Search for the biaxial strain in the (001) plane that brings the volume per atom of In4SbAs2P (Pm) to 28.702 Å³, within 0.060 Å³. The values are calculated with PBEsol in VASP. Runs can be made only at -1.5, -0.75, 0, +0.75 and +1.5 %. Settings in between cannot be run.

The search begins at 0 %, with a result of 29.051 Å³.

Because stretching a crystal usually gives it more volume and the current value is too high, the next setting to try is -0.75 %. This yields 28.743 Å³. The target was 28.702 Å³. This result is within the tolerance, so the search ends.